Which of 11 crystals of 5 elements has a band gap of 2.7 eV, to within 0.1 eV? To answer this, the band gap is calculated for one candidate at a time, with LDA in SIESTA. Before these calculations, the structures were relaxed with PBEsol.

The mean atomic mass of each candidate is known already. The values are these:

<table>
<tr><th>candidate</th><th>mean atomic mass (u)</th></tr>
<tr><td>BaSr2Sn4PbO12 (P4/mmm)</td><td>59.33</td></tr>
<tr><td>Al2GaIn2As2P3 (Pm)</td><td>59.61</td></tr>
<tr><td>ScAl4GaIn2O12 (P1)</td><td>32.21</td></tr>
<tr><td>YAlGaInO6 (R3)</td><td>39.64</td></tr>
<tr><td>Ba2Sr2RhIrO8 (Amm2)</td><td>62.36</td></tr>
<tr><td>ScTiAlBiO6 (R3)</td><td>42.48</td></tr>
<tr><td>KLiTaNbO6 (R3)</td><td>41.59</td></tr>
<tr><td>Ba2CoAg2Se2O2 (I4/mmm)</td><td>82.14</td></tr>
<tr><td>Al8CoNiPt2Ru4 (I4/mmm)</td><td>70.50</td></tr>
<tr><td>AlGaCu2Rh2Ru2 (P4mm)</td><td>78.97</td></tr>
<tr><td>Ba2Sr2Zr3HfO12 (P4mm)</td><td>54.70</td></tr>
</table>

Since earlier results for crystals of 5 elements show the band gap mostly to be smaller when the mean atomic mass is higher, the candidates are chosen with this in mind.

The search begins with ScAl4GaIn2O12, for which the calculation gives 3.0 eV.

As the result lies above the target, the next choice is YAlGaInO6, with a higher mean atomic mass of 39.64 u. It gives 2.8 eV.

Since this agrees with 2.7 eV, the crystal sought has been found, after two runs.